Task: find, among 16 films that contain sodium, a crystal whose electron affinity is 3.18 eV (tolerance 0.10 eV). Method: PBEsol, program: GPAW 26.7.0, one candidate per run. The crystal structures had been relaxed with PBE beforehand. From earlier calculations, the band gap of every candidate is known. The values are:

| candidate | crystal structure | film | band gap (eV) |
|---|---|---|---|
| NaCuO2(010) | C2/m | 8.3 Å | 0.51 |
| NaBiSe2(001) | Fd-3m | 15.1 Å | 1.31 |
| Na2HgO2(110) | I4/mmm | 9.8 Å | 1.81 |
| NaLiC2(100) | Imm2 | 4.1 Å | 3.89 |
| Na2MgZnSb2(100) | – | 9 Å, Mg at the surface | 0.31 |
| NaAgSe(110) | – | 10 Å, Ag at the surface | 0.48 |
| Na4ZrCO6(100) | C2 | 14.0 Å | 2.96 |
| NaS(11-20) | P6_3/mmc | 11.3 Å | 1.13 |
| NaZnSb(100) | – | 9 Å, Zn at the surface | 0.20 |
| NaBiSeS(11-20) | R3m | 8.3 Å | 1.69 |
| KNa2I3(001) | – | 11 Å, Na at the surface | 3.34 |
| NaLiSe(110) | – | 10 Å, Li at the surface | 2.23 |
| NaNO2(010) | Imm2 | 13.7 Å | 1.91 |
| Na3PSe4(100) | P-42_1c | 11.1 Å | 1.44 |
| Na3HF2(001) | C2/m | 12.7 Å | 3.89 |
| Na2Se(110) | – | 10 Å, Na at the surface | 2.00 |

Within films that contain sodium, earlier results show that candidates with a larger band gap mostly have a smaller electron affinity. The next candidate is chosen accordingly. The first candidate is NaBiSe2(001). Its electron affinity comes out at 3.61 eV. Since the value exceeds the target, we move to a larger band gap and take Na2HgO2(110), whose band gap is 1.81 eV. The result is 3.05 eV. From the last two results, a straight line places the target near a band gap of 1.69 eV. Nearest among those left: NaBiSeS(11-20) (1.69 eV). Result: 3.21 eV. The result is within the tolerance, so this is the crystal that was looked for.